What we set out to find was the pressure that brought the effective hole mass of K3ICl2 (P-6m2) to 0.770 mₑ within 0.010 mₑ, using WC calculations in PySCF. All the crystal structures had been relaxed beforehand with LDA, and those were the structures the calculations used. Only the settings 0, 2, 4, 6 and 8 GPa are admissible for the calculations.

To begin with we ran at 0 GPa, and the result was 0.940 mₑ. That first run, at the outermost setting, gave a value that was too high. Nothing lay past it, so we went the other way to 2 GPa, and the result was 0.840 mₑ. Joining the last two results with a straight line pointed to about 3.4 GPa for the target. The run at 4 GPa, the nearest available setting, gave 0.772 mₑ. That landed within the tolerance, which ended the search.